At which biaxial strain in the (0001) plane does the density of Ga7Te10 (R32) come to 5.200 g/cm³, within 0.020 g/cm³? I tried to answer this with PBE calculations in GPAW 26.7.0. The settings available to me were limited to -2, -1, 0, +1 and +2 %.

I began with 0 %, which gives 5.163 g/cm³. So far the value was too low. It is well established that stretching a crystal usually lowers its density, so the next setting to try was -1 %, and it gave 5.249 g/cm³. So the target of 5.200 g/cm³ cannot be hit with the settings on offer. It lies between the results for the neighbours -1 % and 0 %, neither within the tolerance. The best of the two is 0 %, with 5.163 g/cm³. If the value changed in a straight line between them, it would reach the target at about -0.4 %.